Target: a mean nearest-neighbour distance of 2.114 Å for LaScFeBiO6 (R3), within 0.001 Å. The biaxial strain in the (0001) plane is varied in SevenNet-l3i5+D3(BJ) runs with SevenNet. Runs are possible only at 0, +0.8, +1.6 and +2.4 %.

At 0 %, the first run gives 2.104 Å. Stretching a crystal usually moves its atoms apart. With the current value too low, the next setting is +1.6 %, which yields 2.119 Å. The linear estimate from the last two runs is about +1.07 %, so the next run is at +0.8 %, the nearest setting: 2.112 Å. The target of 2.114 Å falls between the results for +0.8 % and +1.6 %, and neither is close enough. The best available is +0.8 %, with 2.112 Å. Interpolating linearly between the two gives about +1.03 %.